Target: a mean nearest-neighbour distance of 1.648 Å for BiPO4 (Cmcm), within 0.001 Å. Setting varied: thickness of a film with (001) faces. Method: PET-MAD-S 1.6 in UPET 0.3.1. Keep in mind that the calculations are available at 3.6, 7.2, 10.8 and 14.4 Å and at no other settings.

At 7.2 Å, the result is 1.665 Å. The value is above the target. With only one point we cannot tell the direction, so we try 10.8 Å, which gives 1.667 Å. The last step went the wrong way, so the next run is at 3.6 Å, on the other side. It gives 1.648 Å. That result is close enough to the target, and the search ends.

All of the runs discussed so far are summarised below, in the order in which they were performed.

```
thickness (Å)	mean nearest-neighbour distance (Å)
7.2	1.665
10.8	1.667
3.6	1.648
```